The aim is to find, among 8 crystals that contain zinc, one with a minimum direct gap of 1.81 eV to within 0.09 eV. I compute the minimum direct gap for one candidate at a time using PBE in SIESTA 5.4.2. The geometries come from an earlier relaxation with LDA, not from the method used for the properties.

For guidance, the table below gives the known mean atomic mass of each candidate.

```
candidate      structure  mean atomic mass (u)
MgZn5Se6            P3m1                    69
Mg3Zn2O5            C2/m                    28
ZnCdSe2             P3m1                    84
Zn5CdHg2Te8           Pm                   116
Mg7ZnO8             Cmmm                    23
Zn5Hg3S8              Pm                    74
ZnCdTe2              R3m                   108
ZnTe         zinc blende                    96
```

I guide the selection by a trend seen in earlier results for crystals that contain zinc: a higher mean atomic mass mostly comes with a smaller minimum direct gap. For the first candidate, ZnCdSe2, the calculation gives 1.08 eV. Too low. A crystal with a lower mean atomic mass comes next, namely MgZn5Se6 at 69 u, which gives 1.85 eV. The value agrees with 1.81 eV within the tolerance, so this crystal is the answer to the search.